We look for a crystal with a static permittivity of 11.0, allowing 0.2. There are 8 candidates, all crystals that contain tellurium. The calculations use LDA in Quantum ESPRESSO, one candidate at a time.

Earlier calculations give the band gap of each candidate. The table lists them.

| candidate | band gap (eV) |
|---|---|
| Be2TeSe (I-42d) | 1.972 |
| BeTe (zinc blende) | 1.740 |
| CaTe (rock salt) | 1.153 |
| BaAgTeF (P4/nmm) | 1.555 |
| Sr4TeS3 (Pm-3m) | 1.847 |
| Al2CdTe4 (I-4) | 1.550 |
| BaLiTeF (P4/nmm) | 2.481 |
| MgTe (zinc blende) | 2.381 |

For crystals that contain tellurium, those with a larger band gap mostly have a lower static permittivity. This guides the choice.

1. The calculation for BaLiTeF comes first. It gives a static permittivity of 10.3.
2. Too low. Next is Be2TeSe, whose band gap is smaller (1.972 eV). The result is 8.2.
3. This is further from the target, not closer. So the band gap is not the only factor. We go on with the search after Be2TeSe. Since the value falls short, I move to a smaller band gap and choose Al2CdTe4 (1.550 eV). The result is 11.0.

This is the crystal we were looking for.